Which of 13 crystals that contain sulfur has a Young's modulus of 50.62 GPa, within 2.00 GPa? We calculate the Young's modulus one candidate at a time with rVV10 in the unnamed plane-wave code. From earlier calculations, the volume per atom of each candidate is already known:

```
candidate        volume per atom (Å³)
TaMoS4 (P-6m2)                   19.3
BiSb3Se4S2 (Pm)                  27.6
W4Te3S5 (Cm)                     21.7
ZrSnSeS3 (P3m1)                  24.3
CrCoCuS4 (P222)                  20.1
W3MoS8 (P-6m2)                   18.6
Th2Se3S3 (Pm)                    28.1
Ga2S5 (C2/m)                     22.0
SnS (Pnma)                       25.9
WS2 (R3m)                        18.6
Si4Se7S (P3m1)                   21.9
GeS (rock salt)                  20.9
ZrSnS4 (P2/m)                    23.5
```

Earlier results for crystals that contain sulfur show that those with a larger volume per atom mostly have a lower Young's modulus. We use this to guide the choice.

The calculation for SnS, our first candidate, gives a Young's modulus of 45.87 GPa. The result is below the target, which points to a crystal with a smaller volume per atom. For ZrSnSeS3, with a volume per atom of 24.3 Å³, the value obtained is 50.45 GPa. This crystal meets the target, and the search ends after two runs.